The search looks among 10 crystals that contain zinc for one with a maximum zone-centre phonon frequency without LO shift of 327.5 cm⁻¹, within 10.0 cm⁻¹. Each candidate is calculated in turn with optB88-vdW in SIESTA 5.4.2.

For each candidate, the mean nearest-neighbour distance was calculated earlier. These values appear below.

```
candidate            mean nearest-neighbour distance (Å)
Zn2Ni2SbAs (P4mm)                                   2.59
ZnSiN2 (R-3m)                                       2.01
MnZn (CsCl type)                                    2.57
ZrZn2 (cubic Laves)                                 2.74
ZnAgPt2 (Pmmm)                                      2.74
ZnSnN2 (R-3m)                                       2.27
ZnS (wurtzite)                                      2.37
ZnNi2Re (Pmmm)                                      2.56
ZnSn (I-4m2)                                        2.85
Zn6Te2Se3S (P3m1)                                   2.47
```

Earlier results for crystals that contain zinc show that those with a larger mean nearest-neighbour distance mostly have a lower maximum zone-centre phonon frequency without LO shift. This trend guided the choice of candidates. First, ZnAgPt2 is tried. It gives a maximum zone-centre phonon frequency without LO shift of 198.9 cm⁻¹. The result is too low. The next crystal, ZnNi2Re, has a smaller mean nearest-neighbour distance of 2.56 Å. It yields 249.9 cm⁻¹. A linear estimate from the last two results gives a mean nearest-neighbour distance of about 2.29 Å. The closest remaining crystal is ZnSnN2, at 2.27 Å. Its result is 532.1 cm⁻¹. A straight line through the two latest results points to a mean nearest-neighbour distance near 2.48 Å. Zn6Te2Se3S has a mean nearest-neighbour distance of 2.47 Å, the closest among those left. The result is 327.2 cm⁻¹. The crystal meets the condition. The search took four runs.